The goal is a mean nearest-neighbour distance of 2.436 Å for Pt4Si3Ge (Cm), within 0.001 Å. We vary the shear strain between [100] and [001] and calculate each setting with PET-OMat-S in UPET. We can run the calculations only at 0, +2.25, +4.5 and +6.75 %.

We start at +2.25 % and get 2.442 Å. This is too high, and one run does not show which way to go, so we try +4.5 % next. It gives 2.436 Å. That is close enough to the target of 2.436 Å, and the search ends.